# Tuning the pressure of MgI2 (fluorite) through the volume per atom

The aim of this part of the work was to locate the volume per atom for which the pressure of MgI2 (fluorite) equals 2.0 GPa within a tolerance of 0.2 GPa. The calculations were carried out with PBE in VASP. Since runs are possible only at 33.415, 34.481, 35.317, 35.548, 36.614 and 37.681 Å³, the answer is restricted to these values.

We began at 37.681 Å³, where the calculation yields −1.5 GPa. It is known that a smaller volume means a higher pressure. As the current result was too low, this pointed to 36.614 Å³ as the next setting, and the run there gave −0.8 GPa. From a linear estimate through the previous two runs, the target should lie at about 32.35 Å³. The closest setting that can be used is 33.415 Å³, and it gives 2.0 GPa. This is close enough to the target of 2.0 GPa to fall within the tolerance, which ended the search.